Using ABINIT with LDA, several runs were made to find the biaxial strain in the (111) plane at which Si (diamond) has a volume per atom of 20.04 Å³, allowing a difference of 0.07 Å³. Only a fixed set of settings is available for the runs, namely -2.4, -1.2, 0, +1.2 and +2.4 %.

A first run is made at 0 %, and it gives 19.62 Å³. The current result is too low. From physics it is known that stretching a crystal usually gives it more volume. Following this, the next run used +1.2 % and gave 19.99 Å³. With this value inside the tolerance, the search is finished.